## Finding the biaxial strain in the (100) plane at which BaEuNi4P4 (C2/m) has the required volume per atom

This section looks for the biaxial strain in the (100) plane at which the volume per atom of BaEuNi4P4 (C2/m) is 17.166 Å³, within 0.008 Å³. All runs use PET-OMat-S in UPET. The accessible settings are limited to -1.2, 0, +1.2 and +2.4 %, and no intermediate values can be run.

A first run at 0 % yields 17.249 Å³.
Because stretching a crystal usually gives it more volume, a value that is too high indicates which side to search next. The choice is −1.2 %, giving 17.169 Å³.
After two runs, the search ends at −1.2 %, where the result of 17.169 Å³ meets the target of 17.166 Å³.